In this example we search 8 crystals that contain bromine for an electronic permittivity of 3.036, allowing 0.040, and we calculate the electronic permittivity of one candidate at a time with PBE in VASP. The geometries entering these calculations come from a prior relaxation with PBEsol.

Earlier calculations provide the band gap for each of the candidates, and we collect these values in the table that follows.

| candidate | structure | band gap (eV) |
|---|---|---|
| LiCuBrCl | P3m1 | 1.39 |
| CsBr | CsCl type | 4.66 |
| Cs2BrCl | P4/mmm | 4.88 |
| Na4Br3Cl | Pm-3m | 4.41 |
| LiAg2Br3 | Cmmm | 0.89 |
| NaBr | rock salt | 4.21 |
| Na4BrCl3 | Pm-3m | 4.87 |
| Na2BrCl | P4/mmm | 4.61 |

Earlier results for crystals that contain bromine show that those with a larger band gap mostly have a lower electronic permittivity, and this guides our choice among the candidates. The first candidate is LiAg2Br3, and the calculation gives an electronic permittivity of 5.256. Since the result is too high, Cs2BrCl comes next. Its band gap of 4.88 eV is larger. The calculation gives 3.023. With this result inside the tolerance, we have found the crystal we were looking for.